### Selection from crystals with the antifluorite structure by density

This search targets a density of 4.113 g/cm³, within 0.300 g/cm³, among 11 crystals with the antifluorite structure. Each candidate is calculated separately with PBE in VASP.

Known values of mean atomic mass for the candidates are as follows.

```
candidate,mean atomic mass (u)
Ca2P,37
Si2Sn,58
In2Au,142
Rb2Ag,93
Be2N,11
Fe2Ru,71
Mn2C,41
Pt2Ge,154
V2Si,43
Ge2Cl,60
K2Hf,86
```

The choice of the next candidate follows a trend seen in earlier results for crystals with the antifluorite structure: a higher mean atomic mass mostly accompanies a higher density.

For Ca2P, the first candidate, the density comes out as 2.305 g/cm³. Since the value lies below the target, we choose Ge2Cl, a crystal with a higher mean atomic mass (60 u). It returns 4.142 g/cm³. No further candidates need to be examined, since this crystal meets the tolerance.